The task is to find the share of Ga replaced by In at which AlGa3O6 (R3) has a Debye temperature of 566 K, to within 10 K. I use SevenNet-0 in SevenNet 0.13.0 for the runs. The available settings are 0, 33.3, 66.7 and 100 %. I cannot run the calculation at any other value.

I start at 100 %, which gives 459 K.
Run one was made at the extreme setting and fell short of the target. With the remaining settings all on one side, 66.7 % came next. Its result was 489 K.
The change helped but not enough. Going on to 0 %, I get 606 K.
Drawing a straight line through the last two points, I expect the target at about 23 %. The run at 33.3 %, the nearest setting, gives 542 K.
Neither 0 % nor 33.3 % is close enough, although the target of 566 K lies between their results and no setting sits between them. The better of the two is 33.3 % at 542 K. Drawing a straight line between the two results, I estimate about 21 %.